Which of 14 crystals of four elements has a refractive index of 2.709, within 0.050? Candidates are calculated one by one, using PBEsol in VASP 6.6.1. For each candidate, the minimum direct gap from previous calculations is tabulated below.

| candidate | minimum direct gap (eV) |
|---|---|
| Si2GeSnO8 (P1) | 3.16 |
| Sc2AlGaN4 (Cm) | 1.44 |
| KLaZr2O6 (P4/mmm) | 3.18 |
| Al2GaIn2P5 (Cm) | 1.61 |
| AlGaCdSe4 (I-4) | 1.78 |
| Zn2AlPN4 (I-4) | 3.47 |
| Li2Be2SbAs (P-6m2) | 1.38 |
| Sr2VGaO6 (Fm-3m) | 1.53 |
| LiGePO4 (I-4) | 3.01 |
| CuCSN (P6_3mc) | 2.30 |
| HfTi2SnO8 (P2) | 3.15 |
| HfTiGe2O6 (I4mm) | 2.54 |
| Hf2SiPbO8 (I-4m2) | 2.19 |
| Ba2ZrGeO6 (Fm-3m) | 3.95 |

Earlier results for crystals of four elements show that those with a larger minimum direct gap mostly have a lower refractive index. This guides the choice of candidates.

The first candidate is Li2Be2SbAs, with a refractive index of 3.732. Since the value is too high, the search moves to a larger minimum direct gap and takes LiGePO4 (3.01 eV), which yields 1.869. The last two results, joined by a straight line, point to a minimum direct gap of about 2.28 eV. CuCSN, with 2.30 eV, is the closest remaining candidate and gives 2.232. Next comes Al2GaIn2P5, chosen for its smaller minimum direct gap of 1.61 eV because the last result was too low, and it yields 3.135. From the last two results, a linear estimate puts the target at a minimum direct gap of roughly 1.94 eV. Among those left, AlGaCdSe4 is nearest with 1.78 eV. It yielded 2.680. That matches the target of 2.709, so this is the crystal being looked for.